## AlInAs2 (R3m): volume per atom as a function of pressure

For AlInAs2 (R3m), the pressure was sought at which the volume per atom equalled 24.0 Å³ to within 0.1 Å³. The volume per atom was calculated with PBEsol using GPAW. The calculations were restricted to 0, 2, 4 and 8 GPa, and no other settings were available.

The initial setting was 0 GPa, for which 25.4 Å³ was obtained. The current value was too high, and because pressure lowers the volume per atom, the search turned to the side this implied. At 2 GPa the result was 24.7 Å³. A linear estimate put the target at approximately 4.0 GPa. The closest setting that could be used was 4 GPa, where the result was 24.0 Å³. The value was within the tolerance, so the search concluded after three runs.